At which biaxial strain in the (0001) plane does the volume per atom of Al3CuAg (P3m1) reach 16.40 Å³, within 0.02 Å³? Calculations with PET-OMat-S in UPET 0.3.1 answer this. Runs can only be done at -2.4, -1.6, -0.8 and 0 %. Nothing in between is available.

We start at 0 % and obtain 16.54 Å³.

So far the result is too high. It is known that stretching a crystal usually gives it more volume. This points to −1.6 % as the next setting, and it gives 16.24 Å³.

From a linear estimate through the last two points, the target lies near −0.75 %. The closest available setting, −0.8 %, yields 16.39 Å³.

This lies within the tolerance, and the search ends.